The task is to find a minimum direct gap of 2.79 eV, within 0.07 eV, among 10 crystals that contain iodine. Candidates are calculated one at a time using r2SCAN in Quantum ESPRESSO 7.5. Structures used here come from earlier relaxations with PBE+D3(BJ). The table below lists the mean atomic mass of each candidate, which is already known:

| candidate | structure | mean atomic mass (u) |
|---|---|---|
| SrHI | P4/nmm | 71.8 |
| AgI | CsCl type | 117.4 |
| AgI | P4/nmm | 117.4 |
| CaZrI2O2 | P4mm | 69.5 |
| AgI | rock salt | 117.4 |
| ZrIN | Pmmn | 77.4 |
| Ag4I3Cl | P3m1 | 106.0 |
| HfTiI8 | C2 | 124.2 |
| ZrTiI8 | C2 | 115.4 |
| AgI | wurtzite | 117.4 |

Among crystals that contain iodine, a higher mean atomic mass has mostly gone with a smaller minimum direct gap in earlier results, and the search uses this as a guide. Starting with AgI (wurtzite), we obtain 1.79 eV. Too low. The next choice is Ag4I3Cl, whose mean atomic mass of 106.0 u is lower, and its result is 1.50 eV. With Ag4I3Cl, the result moved away from the target despite its mean atomic mass. The mean atomic mass is therefore not all that counts, and we continue. To raise the value, the next candidate has a lower mean atomic mass. This is ZrIN at 77.4 u, giving 1.74 eV. To raise the value, the next candidate has a lower mean atomic mass. This is CaZrI2O2 at 69.5 u, giving 2.75 eV. This crystal falls within the tolerance and is therefore the match. The search took four runs.